Which of these 12 crystals of space group Cm has a band gap of 0.329 eV, give or take 0.060 eV? We work through them one by one with PBE+D3 runs in GPAW. The structures used here were relaxed with PBE first. We already have the mean atomic mass for all candidates, listed here:

```
candidate     mean atomic mass (u)
Al6As5P                       47.3
Li2CuTeS3I                    53.5
Al2Ga3SbAs3P                  64.1
AlGa3Au2P6                    68.0
GaIn3As2P2                    78.2
Al2Ga3Sb4P                    78.1
Al2Ga2InP5                    46.3
Al2Ga2InAsP4                  50.7
AlIn3P4                       61.9
Al2Ga2InAs5                   68.3
AlGa5P6                       46.8
In5SbAs4                      99.6
```

Earlier results for crystals of space group Cm show that those with a higher mean atomic mass mostly have a smaller band gap, which helps pick the next candidate. We started with AlGa5P6. Its band gap comes out at 1.671 eV. Since the value exceeds the target, the next candidate is GaIn3As2P2, whose mean atomic mass is higher at 78.2 u. Its result is 0.000 eV. The linear estimate points to a mean atomic mass of about 72.0 u. Closest among the rest is Al2Ga2InAs5, with 68.3 u. Result: 0.564 eV. The last result is above the target, so the search moves to a higher mean atomic mass. Al2Ga3Sb4P, with 78.1 u, gives 0.153 eV. After four runs, the search ends without a suitable crystal. By the guiding rule and what we've computed, its mean atomic mass should lie between 68.3 u and 78.1 u. No untried candidate does. The best we got was 0.153 eV, for Al2Ga3Sb4P.